ScGeSbTe4 (R3m): biaxial strain in the (0001) plane required for a target in-plane stress

The task is to find the biaxial strain in the (0001) plane that brings the in-plane stress of ScGeSbTe4 (R3m) to 1.24 GPa, within 0.10 GPa, with LDA calculations in SIESTA 5.4.2. Runs could be performed at -1.6, -0.8, +0.8 and +1.6 % and at no other settings.

A first calculation at +0.8 % gives 0.61 GPa.

The value so far is too low. Since more stretching needs more tensile stress, the next setting is +1.6 %, which gives 1.18 GPa. The search thus ends after two runs, the target of 1.24 GPa being met within the tolerance.